Among 12 crystals of space group I4mm that contain nickel, one with an elastic constant C33 of 247 GPa within 8 GPa is sought. Each candidate is calculated separately using MACE-MPA-0 in MACE.

For each candidate, the formation energy is already known from earlier calculations and is shown in the table.

| candidate | formation energy (eV/atom) |
|---|---|
| Al2NiAgRu | −0.22 |
| CoNiMo | 0.08 |
| Al2NiCuRu | −0.29 |
| ScNiPtSi2 | −0.77 |
| NiCu3Ru | 0.16 |
| BaNi2AsP | −0.73 |
| FeCoNi | −0.01 |
| CoNiRu | 0.14 |
| HfGaNi2As | −0.48 |
| BaGaNi2Si | −0.44 |
| NiCuRu | 0.16 |
| Al2NiPtRu | −0.37 |

Among crystals of space group I4mm that contain nickel, a higher formation energy has mostly gone together with a higher elastic constant C33 in earlier results, and the choice was made accordingly.

For the first candidate, ScNiPtSi2, the result is 173 GPa.

The value is below the target, and HfGaNi2As, with a higher formation energy of −0.48 eV/atom, is tried next. It gives 215 GPa.

A straight line through the last two results puts the target at a formation energy of about −0.26 eV/atom. Of the candidates left, Al2NiCuRu comes nearest, with −0.29 eV/atom, and it gives 218 GPa.

The value is under the target. Next is FeCoNi, whose formation energy is higher, at −0.01 eV/atom. The result is 252 GPa.

The search ends here, as this crystal fits the target. In total, four runs were made.